Our goal is to find, among 14 crystals that contain molybdenum, a crystal with a formation energy of -0.6374 eV/atom, to within 0.0700 eV/atom. The formation energy is calculated with PBEsol in VASP 6.6.1, one candidate at a time. We start from what earlier calculations tell us about the mean nearest-neighbour distance of each candidate:

| candidate | mean nearest-neighbour distance (Å) |
|---|---|
| CsMo2BO8 (P-3m1) | 1.823 |
| NbAlMo (P3m1) | 2.712 |
| CuMoN2 (P6_3/mmc) | 2.105 |
| CrRe2MoO12 (P4mm) | 1.796 |
| Nb3Mo (Fm-3m) | 2.795 |
| Ni2PtMo3 (Cmmm) | 2.603 |
| Pd3Mo (I4/mmm) | 2.705 |
| Sc3MoN (Pm-3m) | 2.354 |
| VMo7N8 (P3m1) | 2.118 |
| NbMo3 (Immm) | 2.725 |
| WMoO4 (Pnc2) | 1.991 |
| AlW2Mo2S8 (Imm2) | 2.312 |
| Ti3Mo2N5 (R-3m) | 2.102 |
| Nb2WMoAs4 (Pmm2) | 2.567 |

For crystals that contain molybdenum, earlier results suggest that a larger mean nearest-neighbour distance mostly goes with a higher formation energy. That tells us which candidate to try. We begin with Ti3Mo2N5. The calculation gives -1.3200 eV/atom. This is below the target. The next crystal is Sc3MoN, whose mean nearest-neighbour distance of 2.354 Å is larger. It gives -0.5976 eV/atom. This is the crystal we were looking for, so the search ends here.